### Screening crystals of space group Amm2 by band gap

We look for a band gap of 1.1 eV, within 0.1 eV, among 10 crystals of space group Amm2, calculating one candidate at a time with PBEsol in Quantum ESPRESSO. The table below lists the formation energy of every candidate, taken from earlier calculations.

| candidate | formation energy (eV/atom) |
|---|---|
| Ti4TaNbRu6 | −0.590 |
| Li8SnPbO8 | −1.783 |
| Sc2InN3 | −1.251 |
| ZrTiSi4 | −0.707 |
| GaIn3As3P | −0.214 |
| Ta3VO10 | −2.656 |
| Ba4HfTi2SnO12 | −3.062 |
| CsBC7 | −0.134 |
| NaLiB2Cl8 | −1.255 |
| Co4Ru2WMo | −0.079 |

Earlier results show a rule for crystals of space group Amm2: if the formation energy is higher, the band gap is mostly smaller. The choice follows this rule.

The calculation for ZrTiSi4, the first candidate, gives 0.0 eV.

Since the value is too low, the next candidate has a lower formation energy: Sc2InN3 with −1.251 eV/atom, giving 1.1 eV.

Sc2InN3 gives 1.1 eV, close enough to 1.1 eV, so the search ends here after two runs.